The task is to find, among 9 crystals of space group Im-3m, a crystal with a volume per atom of 22.5 Å³ within 0.6 Å³. We calculate one candidate after another with PBE, using VASP 6.6.1.

The following table gives the mean atomic mass for each candidate, which is known before the search.

```
candidate  mean atomic mass (u)
HgSi4                     62.59
Li5Ta3                    72.19
Ag                       107.87
Cr3B4                     28.46
Li6Sn                     22.91
Zn4F3                     45.50
Sn4P                     101.16
Ag4Cl                     93.39
Pb4As                    180.74
```

Earlier results for crystals of space group Im-3m show that those with a higher mean atomic mass mostly have a larger volume per atom. I use this to guide the choice.

We begin the search with Sn4P. Its volume per atom comes out as 29.1 Å³.

Because the result is too high, we move to a lower mean atomic mass and choose HgSi4 (62.59 u). Its result is 22.1 Å³.

That is close enough to 22.5 Å³, and the search ends with this crystal.